## Candidates among crystals that contain mercury for a required volume per atom

To find which of 12 crystals that contain mercury has a volume per atom of 34.3 Å³ within 0.6 Å³, calculations with vdW-DF-C09 in SIESTA were carried out candidate by candidate. Each candidate's mean atomic mass, known beforehand, is shown below.

```
candidate           mean atomic mass (u)
Zr3Ti3Hg2 (R32)                   102.31
Cu2HgSnSe4 (I-42m)                 95.28
HgS (P6_3mc)                      116.33
Cs2HgTe (Heusler)                 148.50
BaHgO2 (R-3m)                      92.48
HgPbO2 (R-3m)                     109.95
Cs2HgSe (Heusler)                 136.35
HgCdTe2 (Cm)                      142.05
HgPb2S3 (Immm)                    118.53
Cs2HgS (Heusler)                  124.62
CdHgTeS (P3m1)                    118.16
Hg2O (Pn-3m)                      139.06
```

The selection was guided by earlier results for crystals that contain mercury, in which a higher mean atomic mass is mostly accompanied by a larger volume per atom. The search was begun with Cs2HgSe, for which 36.0 Å³ was obtained. The target having been exceeded, Cs2HgS was chosen for its lower mean atomic mass of 124.62 u. Its calculation gave 34.0 Å³. The search was accordingly concluded, this crystal being the one that was looked for.